Target: a lattice parameter c of 7.098 Å for InAs (wurtzite), within 0.008 Å. Parameter: pressure. Method: PBE in GPAW. Permitted settings for the runs: 0, 1, 2 and 3 GPa.

The search starts at 0 GPa, with a result of 7.158 Å. Pressure usually shortens the lattice parameters, and the value so far is too high. The next run accordingly uses 2 GPa and yields 7.073 Å.

A straight line through the last two runs reaches the target at about 1.4 GPa. The nearest available setting is 1 GPa, which gives 7.113 Å. The target of 7.098 Å falls between the results for 1 GPa and 2 GPa, which are neighbouring settings, but neither result is within the tolerance. No available setting meets the target. The nearest result is 7.113 Å, from 1 GPa. A straight line between the two results gives 7.098 Å at about 1.4 GPa.

For reference, the runs are tabulated below in the order in which they were carried out.

```
pressure (GPa)  c (Å)
0               7.158
2               7.073
1               7.113
```